Among 11 crystals that contain scandium, which one has a formation energy of -0.6923 eV/atom, within 0.0300 eV/atom? I find out with PBEsol calculations in VASP, one crystal at a time.

Earlier calculations give the mean nearest-neighbour distance for each candidate, as listed here.

| candidate | structure | mean nearest-neighbour distance (Å) |
|---|---|---|
| ScTi3C4 | Cmmm | 2.16 |
| Sc3GaInN5 | I4mm | 2.17 |
| ScZr5GaTe2 | Amm2 | 2.82 |
| Sc4GaN5 | R3m | 2.05 |
| YSc3AlInP6 | Pmm2 | 2.63 |
| ScGe3H3O6 | R3m | 1.41 |
| ScZn2 | I4/mmm | 2.71 |
| ScAgSe2 | P2_12_12_1 | 2.64 |
| ScVAs2 | R-3m | 2.57 |
| Sc3Ga2InN6 | C2/m | 2.17 |
| Sc5GaInN7 | Cm | 2.20 |

Among crystals that contain scandium, earlier results show that a larger mean nearest-neighbour distance mostly comes with a higher formation energy. So I use the mean nearest-neighbour distance to decide which candidate to try.

For YSc3AlInP6, the first candidate, I get a formation energy of -0.9764 eV/atom.

Too low. The next candidate should have a larger mean nearest-neighbour distance, so I pick ScZr5GaTe2 (2.82 Å), which gives -0.7066 eV/atom.

It matches the target of -0.6923 eV/atom within the tolerance, so this is the crystal I was looking for.